For Cs3I2Br (I4/mmm), the goal is a volume per atom of 50.82 Å³ within 0.10 Å³, and PBEsol calculations in VASP 6.6.1 are used to find the biaxial strain in the (001) plane that achieves it. Only the settings -2.25, -1.5, -0.75 and 0 % were available for the calculations, and any answer must be drawn from them.

The search opens with a run at 0 %, which gives 52.96 Å³. The value so far was too high. Because stretching a crystal usually gives it more volume, the next run used -0.75 %, which gave 52.25 Å³. The straight line through the two latest points crosses the target at about -2.26 %, and the nearest available setting, -2.25 %, yields 50.84 Å³. With 50.84 Å³ at -2.25 %, the target of 50.82 Å³ is met, and the search ends after three runs.

The table below lists every run described above, in the order in which it was made.

| strain (%) | volume per atom (Å³) |
|---|---|
| 0 | 52.96 |
| -0.75 | 52.25 |
| -2.25 | 50.84 |